Screening crystals that contain cadmium by elastic constant C12

An elastic constant C12 of 51 GPa, to within 1 GPa, is wanted from among 10 crystals that contain cadmium. The elastic constant C12 is worked out in SevenNet with SevenNet-0+D3(BJ), one crystal at a time. Earlier calculations give the formation energy of each candidate, as listed below.

\begin{tabular}{lr}
\hline
candidate & formation energy (eV/atom) \\
\hline
InCdAsTe (R3m) & -0.2284 \\
Mg2ZnCdS4 (P3m1) & -1.1208 \\
CdSe (wurtzite) & -0.5679 \\
InCdBiTe (R3m) & -0.1313 \\
Zn2Cd2SeS3 (R3m) & -0.7011 \\
MgZnCd2Se4 (P3m1) & -0.7475 \\
Mg2Zn3Cd2S7 (R3m) & -0.9743 \\
Mg2Zn3Cd2Te7 (R3m) & -0.4970 \\
CdPO3 (R3) & -1.4906 \\
MgCdGe2O6 (R3) & -1.8957 \\
\hline
\end{tabular}

Among crystals that contain cadmium, a higher formation energy has mostly gone with a lower elastic constant C12 in earlier results. The search uses this as a guide, within crystals that contain cadmium. The search starts with Mg2Zn3Cd2Te7, whose elastic constant C12 comes out at 35 GPa. Below the target, so the search moves to a lower formation energy. MgZnCd2Se4, with -0.7475 eV/atom, gives 44 GPa. On a linear estimate the target needs a formation energy of about -0.9423 eV/atom. Among the remaining candidates, Mg2Zn3Cd2S7 is closest at -0.9743 eV/atom. Its result is 48 GPa. Joining the last two points with a straight line gives a formation energy near -1.1444 eV/atom. Mg2ZnCdS4, with -1.1208 eV/atom, is nearest among the rest and gives 51 GPa. The crystal matches the target of 51 GPa, so no further crystals need checking.